The task is to identify, among 13 crystals that contain aluminium, one with an effective electron mass of 0.877 mₑ within 0.020 mₑ. Calculations with PBE in SIESTA 5.4.2 are carried out for one candidate at a time. Before the present calculations, r2SCAN had been used to relax the crystal structures. For each candidate, the band gap has been determined in earlier calculations. These values are as follows.

| candidate | structure | band gap (eV) |
|---|---|---|
| Sc2AlInSi4O14 | C2 | 3.92 |
| AlInB2N4 | Pm | 0.99 |
| AlBiO3 | P6_3/mmc | 1.39 |
| GaAlN2 | P3m1 | 2.72 |
| LuAlO3 | P6_3/mmc | 3.55 |
| YAl2BiO6 | P-3m1 | 2.01 |
| Al5InSb5As | Cm | 0.69 |
| La3AlO6 | Cm | 3.06 |
| La2ScAl3O9 | P-3m1 | 2.11 |
| Sc2AlIn2N5 | C2/m | 1.55 |
| Sc6AlIn3N10 | Amm2 | 0.45 |
| LaAlO3 | cubic perovskite | 3.50 |
| AlInO3 | R-3c | 2.25 |

Earlier results for crystals that contain aluminium show that those with a larger band gap mostly have a larger effective electron mass, and this guides the choice of candidates.

The search started from GaAlN2, for which the calculated effective electron mass is 0.267 mₑ. The last result is too low, so a crystal with a larger band gap was taken next: LuAlO3, with a band gap of 3.55 eV. It gave 0.379 mₑ. The result lies below the target. Accordingly, Sc2AlInSi4O14 was selected, whose band gap of 3.92 eV is larger. Its calculation yielded 0.871 mₑ. As this agrees with the target of 0.877 mₑ, the crystal in question is the one sought, found after three runs.